A value of the strain along [1-100] under uniaxial stress is sought for which MoS2 (P6_3/mmc) has a volume per atom of 17.79 Å³, within 0.02 Å³. The volume per atom is calculated with PET-OMat-S+D3(BJ) using UPET. Only the settings 0, +1, +2 and +3 % can be used for runs.

Starting at 0 %, the calculation yields 17.48 Å³. The current value being too low, the next setting is taken on the side indicated by the fact that stretching a crystal usually gives it more volume. At +2 %, 17.69 Å³ is found. The last two runs, joined by a straight line, put the target at roughly +3.0 %. The run is made at +3 %, the nearest available setting, and gives 17.79 Å³. The result agrees with the target, 17.79 Å³, to within the tolerance. The search is therefore stopped.

The following table lists every run mentioned in the preceding text, in the sequence in which the runs were made.

| strain (%) | volume per atom (Å³) |
|---|---|
| 0 | 17.48 |
| 2 | 17.69 |
| 3 | 17.79 |